## Screening films that contain sulfur by ionisation energy

Calculations with PW91 in VASP 6.6.1, made for one candidate at a time, are to find which of 12 films that contain sulfur has an ionisation energy of 6.0 eV, within 0.1 eV. Relaxation of the crystal structures had been done with PBE before the present calculations.

The band gap of every candidate is known from previous calculations and is collected in the following table.

| candidate | crystal structure | film | band gap (eV) |
|---|---|---|---|
| OsS2(001) | Pa-3 | 11.3 Å | 0.4 |
| Ga2CS(11-20) | R3m | 7.0 Å | 1.0 |
| In2S3(10-11) | R-3c | 5.5 Å | 1.4 |
| Sn5Se3S2(11-20) | R-3m | 8.4 Å | 0.9 |
| PbS(10-10) | P6_3mc | 14.2 Å | 0.6 |
| CdS(110) | zinc blende | 8.4 Å | 1.7 |
| SnPb2Se2S(11-20) | P3m1 | 8.6 Å | 1.0 |
| Pb4SeS3(10-10) | R-3m | 6.2 Å | 0.3 |
| SnPb2SeS2(11-20) | P3m1 | 8.5 Å | 1.1 |
| Pb3SeS2(100) | C2/m | 12.9 Å | 1.0 |
| SnS2(001) | Fd-3m | 5.3 Å | 1.2 |
| CdSO4(100) | Pmn2_1 | 13.2 Å | 2.8 |

Among films that contain sulfur, a larger band gap has mostly gone together with a higher ionisation energy in earlier results, and the choice of candidates follows this trend.

For Sn5Se3S2(11-20), the first candidate, the calculated ionisation energy is 4.7 eV.

The value falls short of the target, so the search moves to a larger band gap, taking In2S3(10-11) (1.4 eV). Its result is 6.2 eV.

By a linear estimate, a band gap of about 1.3 eV should meet the target. Among the remaining crystals, SnS2(001) lies nearest with 1.2 eV. Its result is 6.0 eV.

The result agrees with 6.0 eV within the tolerance, which identifies this crystal as the one sought.